The study seeks the pressure at which Pb (fcc) has a density of 15.72 g/cm³, within 0.20 g/cm³. We run r2SCAN in the unnamed plane-wave code to find it. Runs are available at -2, -1, 0, 1.8, 4.2, 9, 18, 30, 45 and 60 GPa and at no other setting.

A first calculation at 1.8 GPa gives 11.48 g/cm³.
The value so far is too low. Since pressure raises the density, the search moves to 9 GPa, which gives 12.75 g/cm³.
From the last two runs, a linear estimate puts the target at about 25.8 GPa. The run at 30 GPa, the nearest available setting, returns 15.15 g/cm³.
The last step goes the right way but not far enough, so we continue to 45 GPa. It gives 16.36 g/cm³.
Settings 30 GPa and 45 GPa are neighbours, and their results enclose the target of 15.72 g/cm³. Neither result lies within the tolerance, so the search stops without a match. The nearest result belongs to 30 GPa (15.15 g/cm³), and a straight line between the two reaches 15.72 g/cm³ at roughly 37.1 GPa.

The following table records all runs of this study in the sequence in which we perform them.

| pressure (GPa) | density (g/cm³) |
|---|---|
| 1.8 | 11.48 |
| 9 | 12.75 |
| 30 | 15.15 |
| 45 | 16.36 |